Among 15 crystals that contain nitrogen, we look for one with a refractive index within 0.040 of 1.894. Calculations with PBE+D3(BJ) in VASP are run for one candidate at a time.

The band gap of the candidates, from earlier calculations, is as follows.

```
candidate,band gap (eV)
LiH2N (P-42_1m),3.96
LiAsNF (R3m),1.46
HgH4C4N2Cl2 (C2/m),2.28
CaMgHN (I4_1md),1.57
ZrNCl (Pmmn),1.84
TiSnN2Cl2 (Pmm2),1.38
LiH2N (P4_2/ncm),3.52
KH2N (P4_2/ncm),2.60
LiH2N (I-4),3.57
AlB2PN2 (Cm),0.61
SnPN3 (Amm2),1.42
GaN (zinc blende),1.68
NaAsNF (R3m),1.53
NaH2N (P4_2/ncm),2.58
AgAsNF (R3m),0.82
```

Among crystals that contain nitrogen, a larger band gap mostly goes with a lower refractive index, according to earlier results. We use this to choose the next candidate.

For the first candidate, LiH2N (P-42_1m), the calculation gives 1.737. The value falls short of the target, which points to a crystal with a smaller band gap. LiH2N (I-4) has 3.57 eV, and its calculation gives 1.670. The rule of thumb fails for LiH2N (I-4), whose result moved away from the target. So the band gap is not the whole story. We continue the search. To bring the value up, we pick a crystal whose band gap is smaller: KH2N, at 2.60 eV. The result is 1.687. To bring the value up, we pick a crystal whose band gap is smaller: HgH4C4N2Cl2, at 2.28 eV. The result is 1.891. Its value matches the target of 1.894 within the tolerance, and the search stops after four runs.